In this example we search 8 crystals of space group P-1 for one with a band gap of 4.252 eV, within 0.050 eV. Each candidate's band gap is calculated in turn with LDA in CP2K. These calculations start from crystal structures that had been relaxed with another method, namely PBE.

For every candidate we already know the mean atomic mass, as shown in the following table.

```
candidate	mean atomic mass (u)
NaZnP2HO7	21.9
Mn4Al11	34.4
Sc8AlInN10	32.1
Sc8AlGaN10	29.8
YScN2	40.5
MnAlO3	26.0
CaV4CuO12	27.7
Sc8Al2GaInN12	31.9
```

Earlier results for crystals of space group P-1 show that those with a higher mean atomic mass mostly have a smaller band gap. We use this to guide our choice. The first candidate is Sc8AlGaN10. Its band gap comes out as 0.256 eV. Since the value is too low, we look for a lower mean atomic mass. MnAlO3 has 26.0 u, and its result is 1.163 eV. Too low. Following the rule of thumb, we move to a lower mean atomic mass and try NaZnP2HO7 (21.9 u), which gives 4.218 eV. The result is near enough to 4.252 eV, and this crystal is the one we wanted.